Tuning the volume per atom of CoSi (P2_13) by varying the strain along [001] under uniaxial stress

The task is to find the strain along [001] under uniaxial stress at which CoSi (P2_13) has a volume per atom of 10.838 Å³, within 0.009 Å³. For this, calculations are made with PET-OMat-S in UPET 0.3.1. It should be kept in mind that runs are possible at -3, -2, -1 and 0 % and at no other settings.

To begin with, a calculation is made at 0 %. It gives 10.859 Å³. The result obtained so far is too high. This can be corrected by using the fact that stretching a crystal usually gives it more volume. On that basis −1 % is chosen, giving 10.813 Å³. The search ends here without success. Between −1 % and 0 % there is no further setting, and the target of 10.838 Å³ is passed somewhere between their results, yet both lie outside the tolerance. 0 % gives the nearest value, 10.859 Å³. Interpolating linearly, about −0.5 % would be needed.